# Finding a crystal of the required electronic permittivity among crystals of space group Pm

The question is which of 13 crystals of space group Pm has an electronic permittivity of 10.4, to within 0.3. The electronic permittivity is calculated for one candidate at a time with PBEsol in VASP.

The table below gives the minimum direct gap of every candidate, taken from earlier calculations.

| candidate | minimum direct gap (eV) |
|---|---|
| Al2In2SeS3 | 1.7 |
| LaBrCl2 | 3.7 |
| Al2GaBN4 | 3.7 |
| ZnBe3O4 | 3.6 |
| Si2GeSnO8 | 2.3 |
| YAl2GaN4 | 2.7 |
| AlGaAsP | 1.3 |
| Zn3CdS4 | 1.7 |
| In4SeS3 | 1.3 |
| ZrTiSi2O8 | 4.3 |
| Al7GaP8 | 1.7 |
| Be3CdO4 | 1.7 |
| Mg3Zn3W2N8 | 3.2 |

Earlier results for crystals of space group Pm show that those with a larger minimum direct gap mostly have a lower electronic permittivity, which guides the choice here.

The first candidate is Mg3Zn3W2N8, and its electronic permittivity comes out as 5.9. Too low. Moving to a smaller minimum direct gap, we try Zn3CdS4 (1.7 eV), which gives 6.1. That is too low, so a crystal with a smaller minimum direct gap is next: AlGaAsP, whose minimum direct gap is 1.3 eV. It gives 10.3. That is the one. Three runs in all.